We look for the pressure that gives TaNb2AsO10 (Pm) a lattice parameter a of 3.81 Å, to within 0.01 Å, using PBEsol in VASP 6.6.1. The setup allows runs at 0, 4, 8, 12 and 16 GPa and at no other settings.

We begin with 0 GPa, which yields 3.87 Å.
The value so far is too high. Since pressure usually shortens the lattice parameters, the next run moves to 8 GPa, which gives 3.81 Å.
That lies close enough to 3.81 Å, and the search ends after two runs.